# Finding a crystal with a chosen minimum direct gap among crystals that contain nitrogen

Calculations with HSE06@PBE in GPAW 26.7.0, one candidate at a time, are used to find which of 10 crystals that contain nitrogen has a minimum direct gap of 2.31 eV, within 0.10 eV. The structures were not relaxed with the same method: that step was done earlier with r2SCAN. To guide the search, we use the mean atomic mass of each candidate, which is already available:

```
candidate         mean atomic mass (u)
LiH2N (I-4)                        5.7
Sn3N4 (P6_3/m)                    58.9
Hf3Ge3N8 (P-6)                    61.8
Ge3N2O3 (Cmc2_1)                  36.7
TaAgN2 (R-3m)                     79.2
ZrZnAl2N4 (Pm)                    33.3
Hf2N2O (C2/m)                     80.2
YGaN2 (P3m1)                      46.7
AlGaB2N4 (Cm)                     21.8
SnH5CI3N2 (Amm2)                  45.4
```

Earlier calculations on crystals that contain nitrogen show that the minimum direct gap mostly decreases as the mean atomic mass increases. This rule, which we apply only to crystals that contain nitrogen, guides the choice.

Our first choice is Hf3Ge3N8, which gives 2.90 eV.

We are above the target, so we move to TaAgN2, with a higher mean atomic mass of 79.2 u. Its result is 2.31 eV.

The result fits the target of 2.31 eV, so this is the crystal we wanted. In all, the search took two runs.